Among 13 films that contain arsenic, we seek one whose ionisation energy is 5.01 eV, within 0.02 eV. Calculations with LDA in CP2K check the candidates one at a time. A separate method, PBEsol, was used earlier to relax the crystal structures. The band gap of every candidate is already known from earlier calculations. Here they are.

| candidate | crystal structure | film | band gap (eV) |
|---|---|---|---|
| GaAlAs2(010) | Cm | 10.0 Å | 1.32 |
| Al2Ga3Sb3As2(010) | Cm | 8.4 Å | 0.78 |
| AlGa3As2P2(11-20) | R3m | 3.9 Å | 1.71 |
| AlIn2As3(100) | Imm2 | 6.3 Å | 0.37 |
| Ga2In3As2P3(11-20) | R3m | 6.1 Å | 0.39 |
| Ga3AlAs4(11-20) | R3m | 10.0 Å | 0.70 |
| Al2Ga2AsP2Cl3(100) | – | 10 Å, As at the surface | 1.22 |
| Al2In2AsN3(010) | Cm | 8.8 Å | 0.55 |
| InAs(110) | zinc blende | 6.5 Å | 0.34 |
| Na3AsS4(001) | I-43m | 10.5 Å | 1.62 |
| Ga4InAs5(11-20) | R3m | 8.1 Å | 0.96 |
| Al2In2As3P(010) | Cm | 4.1 Å | 1.74 |
| GaIn2As2P(11-20) | P3m1 | 8.3 Å | 1.03 |

A rule of thumb guides the next pick. In earlier results for films that contain arsenic, those with a larger band gap mostly have a higher ionisation energy. The search begins with GaAlAs2(010). The calculation gives 5.34 eV. To bring the value down, we need a smaller band gap. Ga3AlAs4(11-20) has 0.70 eV and gives 5.07 eV. A straight line through the last two results puts the target at a band gap of about 0.56 eV. Of the crystals left, Al2In2AsN3(010) comes closest, at 0.55 eV. It gives 5.19 eV. The rule of thumb fails for Al2In2AsN3(010). Its result lies further off. Clearly the band gap is not the only factor, so the search goes on. To bring the value down, we need a smaller band gap. InAs(110) has 0.34 eV and gives 5.00 eV. So the search has found its crystal. It took four runs.